Question: at which biaxial strain in the (110) plane does the minimum direct gap of SnO2 (rutile) reach 2.58 eV, within 0.02 eV? Answered with HSE06 calculations in PySCF. The calculations used structures previously relaxed with r2SCAN. The available settings are -0.75, 0, +0.75 and +1.5 %, and no runs can be made at other values.

First run at 0 %: 2.43 eV. Below target. To find the direction, a second run at -0.75 %: 2.59 eV. This is within the tolerance, so the search ends.